Aim: among 9 crystals that contain mercury, find one with a maximum zone-centre phonon frequency without LO shift of 162 cm⁻¹, within 5 cm⁻¹. Candidates are calculated one by one with PBEsol in VASP 6.6.1.

Known bulk modulus per candidate, taken from previous calculations:

\begin{tabular}{lr}
\hline
candidate & bulk modulus (GPa) \\
\hline
Cd4HgTe5 (Imm2) & 41 \\
Hg5TeSe2S2 (Imm2) & 52 \\
Hg6TeS5 (P31m) & 56 \\
Cd2HgTeS2 (P3m1) & 52 \\
Hg4TeSe3 (P-43m) & 49 \\
LiHgAs (half-Heusler) & 53 \\
CdHg2Te2Se (P3m1) & 44 \\
GaHgSbS (R3m) & 53 \\
HgZnTe2 (P3m1) & 45 \\
\hline
\end{tabular}

Earlier results for crystals that contain mercury show that a higher bulk modulus mostly goes with a higher maximum zone-centre phonon frequency without LO shift. This guides the choice of the next candidate.

First candidate: GaHgSbS, with a maximum zone-centre phonon frequency without LO shift of 311 cm⁻¹.

A lower bulk modulus should lower the result. Candidate Cd4HgTe5 (41 GPa) gives 154 cm⁻¹.

A higher bulk modulus should raise the result. Candidate CdHg2Te2Se (44 GPa) gives 165 cm⁻¹.

The target was 162 cm⁻¹, and this crystal meets it. Search stopped after three runs.